At which share of Hg replaced by Mg does the volume per atom of Hg2GeSe4 (I-4) reach 27.95 Å³, within 0.07 Å³? We answer this with PET-OMat-S calculations in UPET 0.3.1. We can only run the calculation at 0, 25, 50, 75 and 100 %. No other settings are available.

We begin with 0 % and obtain 28.34 Å³.

We started at an extreme setting. The value there is too high. This leaves settings on one side only. Next comes 25 %, with a result of 27.96 Å³.

This meets the target. The search is over after two runs.